**Matching a wanted band gap within crystals that contain aluminium**

Which of 13 crystals that contain aluminium has a band gap of 3.348 eV, within 0.100 eV? The band gap is calculated for one candidate at a time with HSE06 in VASP. For each candidate, the formation energy is already known from previous calculations and is listed below.

| candidate | structure | formation energy (eV/atom) |
|---|---|---|
| ZrAl2PbO6 | R32 | −2.653 |
| Al5Ga2InSb4As4 | P1 | −0.202 |
| ZnAlNO | Pca2_1 | −1.609 |
| AlIn6Sb7 | R3 | −0.235 |
| NaAl2AgSe4 | I-4 | −0.974 |
| AlGaAg2O4 | P-3m1 | −1.682 |
| Al2Ru | antifluorite | −0.421 |
| Al2PtIr | Heusler | −1.041 |
| Al2Cu | antifluorite | −0.166 |
| YAlO3 | cubic perovskite | −3.399 |
| ScAlIn2N4 | Cmmm | −0.608 |
| AlGaAg2S4 | P222_1 | −0.760 |
| Al3Ga2InP6 | P3m1 | −0.563 |

Earlier results for crystals that contain aluminium show that those with a higher formation energy mostly have a smaller band gap. The next candidate is chosen with this in mind.

1. The first crystal to be calculated is AlGaAg2S4, and the result is 2.695 eV.
2. The last result falls short of the target, so NaAl2AgSe4 is calculated next, with a lower formation energy of −0.974 eV/atom. It gives 2.830 eV.
3. By a straight line through the two latest results, the target lies near a formation energy of −1.795 eV/atom. So next is AlGaAg2O4, at −1.682 eV/atom: 2.463 eV.
4. The calculation for AlGaAg2O4 did not follow the rule of thumb and moved away from the target. This means the formation energy does not account for everything, and further candidates are tried. To bring the value up, the next candidate should have a lower formation energy. The choice is ZrAl2PbO6, at −2.653 eV/atom, which gives 3.326 eV.

This value matches 3.348 eV within the tolerance, so this crystal is the one that was looked for.